At which pressure does the volume per atom of GeBiSbTe4 (I-4m2) come to 31.708 Å³, give or take 0.070 Å³? We answer this with PET-OMat-S runs in UPET 0.3.1. The available settings are limited to 0, 0.5, 1 and 2 GPa, and the answer must be sought among these.

The first run, at 0 GPa, gives 33.170 Å³. With the value too high and knowing that pressure lowers the volume per atom, we step over to 0.5 GPa. That run gives 32.753 Å³. Drawing a straight line through the last two points puts the target near 1.75 GPa. So next is 2 GPa: 31.680 Å³. That matches 31.708 Å³ within the tolerance. Search finished.